# Finding the share of Hf replaced by Nb that gives HfAl (P4/mmm) the wanted lattice parameter c

The task is to find out at which share of Hf replaced by Nb the lattice parameter c of HfAl (P4/mmm) equals 4.087 Å, within 0.001 Å, using calculations with PET-MAD-S 1.6 in UPET 0.3.1. Only the settings 0, 6.25, 12.5 and 25 % can be used for the runs, so we have to pick from this list.

At 12.5 %, the first calculation gives 4.093 Å.
Since the value is too high and we do not yet know which way to go, we add a run at 0 %, which gives 4.079 Å.
Following a straight line through the last two runs, the target should be at about 7.1 %. So we try 6.25 %, the nearest available setting, and get 4.087 Å.
We have hit the target of 4.087 Å closely enough, so no more runs are needed. In total the search took three runs.